The thickness of a film with (10-10) faces required for CdSe (wurtzite) to have a minimum direct gap of 1.82 eV, within a tolerance of 0.04 eV, is found through a series of HSE06@PBE calculations in GPAW. The geometries used here come from an earlier relaxation with PBEsol. Calculations are available only at the settings 3.7, 7.4, 11.2 and 14.9 Å.

At 7.4 Å, the initial run gives 2.12 eV.

The value is above the target, but one result cannot show how the setting should change. A second run at 14.9 Å gives 1.81 eV.

This value lies within the tolerance of the target, so the search stops here.